The strain along [010] under uniaxial stress at which Al2GaB3N6 (Cm) reaches a given mean nearest-neighbour distance

Task: find the strain along [010] under uniaxial stress at which Al2GaB3N6 (Cm) has a mean nearest-neighbour distance of 1.6134 Å, within 0.0004 Å. The runs use PBE+D3(BJ) in VASP. The choice of setting is limited to -0.75, 0, +0.75 and +1.5 %.

Start at 0 %. The result is 1.6105 Å. At this point the value is too low. The next setting follows from a known fact: stretching a crystal usually moves its atoms apart. So we take +1.5 %. This gives 1.6157 Å. The last two runs give a straight line. It reaches the target at about +0.84 %. We run at +0.75 %, the nearest setting, and get 1.6133 Å. That is close enough. The search took three runs.